## Tuning the volume per atom of SrCeO3 (P3m1) by biaxial strain in the (0001) plane

For SrCeO3 (P3m1), we look for the biaxial strain in the (0001) plane that gives a volume per atom of 16.055 Å³ within 0.020 Å³. The volume per atom is calculated with PBE, using ABINIT. Only the following settings can be used in a run: 0, +0.8, +1.6 and +2.4 %.

The first run, at 0 %, gives 15.820 Å³.

The next run uses +1.6 % and gives 16.052 Å³. This choice follows from two facts: the value so far is too low, and stretching a crystal usually gives it more volume.

The value is close enough to the target of 16.055 Å³, so no further run is needed.